Search over biaxial strain in the (0001) plane for a target density of Al3In2P5 (R3m)

This search looks for the biaxial strain in the (0001) plane at which Al3In2P5 (R3m) reaches a density of 3.345 g/cm³, within 0.009 g/cm³. I ran the calculations with GFN1-xTB in tblite 0.8.0. My runs are restricted to a fixed set of settings, namely -2, -1, 0, +1 and +2 %.

The first run, at -2 %, gave 3.388 g/cm³. The value so far is too high. Since stretching a crystal usually lowers its density, I moved to -1 %, which gave 3.343 g/cm³. The result lies within the tolerance of the target, so no further runs are needed. By interpolation between the runs, the value would equal 3.345 g/cm³ at about -1.04 %.